Tuning the band gap of Si (diamond) by thickness of a hydrogen-capped film with (001) faces

We want to find the thickness of a hydrogen-capped film with (001) faces at which Si (diamond) has a band gap of 2.14 eV, to within 0.05 eV. The calculations are done with HSE06@PBE in GPAW. Before these calculations, all structures were relaxed with r2SCAN. The runs can only be carried out at the following settings: 4.1, 5.4, 6.8 and 8.2 Å.

At 6.8 Å, the first calculation gives 2.41 eV.

Too high. To learn the direction, we make a second run at 5.4 Å, which yields 2.73 eV.

The last step took us further from the target. Going to the other side, at 8.2 Å, gives 2.15 eV.

That is close enough to the target, and no further run is needed.